Finding the pressure at which AlBPN (P3m1) reaches a target density

We determine at what pressure the density of AlBPN (P3m1) comes to 3.092 g/cm³ within a tolerance of 0.010 g/cm³. The calculations are carried out with WC in Quantum ESPRESSO 7.5. Runs are available at 0, 2, 4 and 8 GPa and at no other setting.

A first calculation at 2 GPa gives a value of 3.033 g/cm³.

As the current result is too low and pressure raises the density, the search continues on the side this indicates, with 8 GPa. That run gives 3.130 g/cm³.

A straight line through the last two runs reaches the target at about 5.6 GPa. The nearest available setting is 4 GPa, and there the calculation gives 3.067 g/cm³.

The search ends without a setting that satisfies the tolerance. Settings 4 GPa and 8 GPa are neighbours and their results enclose the target of 3.092 g/cm³, yet both miss it by more than allowed. Interpolating linearly between them places the target near 5.6 GPa, while the closest actual result, 3.067 g/cm³, belongs to 4 GPa.